Finding the share of Nb replaced by V that gives TaNb5N6 (P-62m) a set Debye temperature

For TaNb5N6 (P-62m), the share of Nb replaced by V that gives a Debye temperature of 657.0 K, within 7.0 K, is sought with PET-OMAD-S calculations in UPET. The search is limited to runs at 0, 20, 60, 80 and 100 %.

A first calculation at 80 % yields 742.0 K.

This is above the target. To find the direction, a second run follows at 60 %, giving 709.1 K.

A linear estimate from the last two runs puts the target near 28 %. The closest setting, 20 %, yields 658.7 K.

That is close enough to 657.0 K, within tolerance, so no further run is made.